We want the biaxial strain in the (10-10) plane at which the in-plane stress of Cu2AgAu (P3m1) comes to 1.971 GPa, give or take 0.400 GPa. Calculations with PET-MAD-S 1.6 in UPET 0.3.1 should tell us. The settings available for runs are -2.4, -1.2, +1.2 and +2.4 %, and only those.

We start at -1.2 % and get -2.052 GPa. So far the result is too low. We know that more stretching needs more tensile stress, so that points to +2.4 % as the next setting. It gives 3.618 GPa. A straight line through the last two runs reaches the target at about +1.4 %. The nearest available setting is +1.2 %, which gives 1.799 GPa. Close enough to the target of 1.971 GPa, so we are done after three runs.